Solving for the biaxial strain in the (001) plane at which Sn2Bi2O7 (Fd-3m) reaches a target density

The biaxial strain in the (001) plane is varied for Sn2Bi2O7 (Fd-3m). The aim is a density of 8.153 g/cm³, with a tolerance of 0.030 g/cm³. UPET 0.3.1 computes each run with PET-OMat-S. The available settings are 0, +1.5, +3 and +4.5 %. No others can be used.

The first run is at +1.5 %. It gives 8.089 g/cm³. The value so far is too low. We know that stretching a crystal usually lowers its density. The next setting is therefore 0 %. It gives 8.235 g/cm³. The target 8.153 g/cm³ lies between the results for 0 % and +1.5 %. No setting exists between these two. Neither result is within the tolerance. The best available is +1.5 %, giving 8.089 g/cm³. A line through both results meets the target at roughly +0.8 %.